The aim is to find the strain along [111] under uniaxial stress that gives InP (zinc blende) a uniaxial stress of −0.883 GPa, to within 0.200 GPa. Runs with GFN1-xTB in tblite settle the question. Runs are available only at the following settings: -2, -1, +1 and +2 %.

Starting at +2 %, the calculation gives 1.752 GPa.

So far the result is too high. It is known that more stretching needs more tensile stress, which points the search toward +1 %. That run gives 0.870 GPa.

Drawing a straight line through the last two results puts the target near −1.0 %. The closest setting on offer is −1 %, and it gives −0.856 GPa.

The result lies within the tolerance, and the search is finished.